Using GPAW 26.7.0 with PBE+D3(BJ), we searched for the biaxial strain in the (010) plane that brought the minimum direct gap of AlGa3O6 (Cm) to 2.70 eV, within a tolerance of 0.01 eV. The calculations were carried out on structures relaxed with PBEsol. Only the settings -1, 0, +1 and +2 % were available for the calculations.

The starting point was +2 %, with a result of 2.58 eV. With the first result too low at an end of the available range, all remaining candidates lay on a single side. 0 % was tried next and gave 2.79 eV. A straight line through the last two runs reached the target at about +0.9 %. The nearest available setting, +1 %, gave 2.69 eV. The result was accordingly accepted as matching the target of 2.70 eV, and the search was stopped.

The runs described above were made in the order shown below.

| strain (%) | minimum direct gap (eV) |
|---|---|
| 2 | 2.58 |
| 0 | 2.79 |
| 1 | 2.69 |